**A wanted surface energy among films with (11-20) faces**

Here 15 films with (11-20) faces are searched for a surface energy of 2.76 J/m², within 0.06 J/m². r2SCAN runs in the unnamed code take them one after another. Known from earlier calculations, the mean nearest-neighbour distance values of the candidates are as follows.

| candidate | crystal structure | film | mean nearest-neighbour distance (Å) |
|---|---|---|---|
| CuInS2(11-20) | P6_3/mmc | 9.8 Å | 2.2412 |
| AlInBiAs(11-20) | R3m | 15.6 Å | 2.5682 |
| CdS(11-20) | wurtzite | 6.3 Å | 2.4834 |
| MgCdS2(11-20) | P3m1 | 8.1 Å | 2.4215 |
| ZnCu(11-20) | R-3m | 5.3 Å | 2.4630 |
| ScZnAlO4(11-20) | R3m | 4.8 Å | 1.8662 |
| ZnSnSbAs(11-20) | R3m | 6.4 Å | 2.5570 |
| SiC(11-20) | R-3m | 13.9 Å | 1.7168 |
| Ga5As3P2(11-20) | R3m | 7.9 Å | 2.3809 |
| Al5SbAs3P(11-20) | R3m | 6.1 Å | 2.4307 |
| Al3InN4(11-20) | P3m1 | 8.0 Å | 1.8739 |
| Ga3InSb2As2(11-20) | P3m1 | 4.3 Å | 2.4765 |
| Al2PN(11-20) | P3m1 | 5.2 Å | 1.9584 |
| InBPN(11-20) | P3m1 | 10.1 Å | 1.7692 |
| ZnAlPS(11-20) | R3m | 13.4 Å | 2.3014 |

In earlier results on films with (11-20) faces, mean nearest-neighbour distances and surface energies mostly move in opposite directions: a larger mean nearest-neighbour distance, a lower surface energy. That guides the choice.

Starting with InBPN(11-20) gives 0.74 J/m². Below target, so SiC(11-20) is chosen for its smaller mean nearest-neighbour distance of 1.7168 Å. It yields 2.74 J/m². This is the crystal that was looked for.